This entry records a search among 8 films that contain zinc for one with an ionisation energy of 5.99 eV, to within 0.02 eV. Candidates are calculated one after another using RPBE in GPAW. The geometries were not relaxed in these calculations but taken from an earlier relaxation with PBE.

The table below lists the band gap of the candidates, taken from previous calculations.

<table>
<tr><th>candidate</th><th>crystal structure</th><th>film</th><th>band gap (eV)</th></tr>
<tr><td>Zn2CdS3(100)</td><td>I-4m2</td><td>5.9 Å</td><td>2.101</td></tr>
<tr><td>ZnSiN2(100)</td><td>Pna2_1</td><td>7.9 Å</td><td>2.023</td></tr>
<tr><td>ZnCdO2(11-20)</td><td>P3m1</td><td>6.9 Å</td><td>0.970</td></tr>
<tr><td>ZnBeSe2(11-20)</td><td>P3m1</td><td>3.9 Å</td><td>3.690</td></tr>
<tr><td>Mg5Zn2O7(110)</td><td>–</td><td>10 Å, Zn at the surface</td><td>1.196</td></tr>
<tr><td>ZnSnO3(100)</td><td>C2/m</td><td>18.9 Å</td><td>0.670</td></tr>
<tr><td>ZnS(110)</td><td>zinc blende</td><td>9.6 Å</td><td>2.477</td></tr>
<tr><td>ZnCdSe2(11-20)</td><td>R3m</td><td>16.8 Å</td><td>1.289</td></tr>
</table>

The choice is guided by a trend seen in earlier results for films that contain zinc: where the band gap is larger, the ionisation energy is mostly higher as well.

1. Starting with ZnBeSe2(11-20), the result was 6.06 eV.
2. Too high. Following the rule of thumb, ZnS(110) was chosen next for its smaller band gap of 2.477 eV, and it gave 6.03 eV.
3. The straight line through the two latest results met the target at a band gap of about 0.860 eV, and ZnCdO2(11-20), at 0.970 eV, was the nearest candidate left. It gave 5.65 eV.
4. A linear estimate from the last two results placed the target at a band gap of about 2.318 eV. The nearest candidate left was Zn2CdS3(100) (2.101 eV), which gave 5.82 eV.

The search ends here without a match. On the results so far and the rule that guided the search, the wanted crystal should have a band gap between 2.101 eV and 2.477 eV, yet none of the untried candidates falls in that range. The closest result was that of ZnS(110), at 6.03 eV.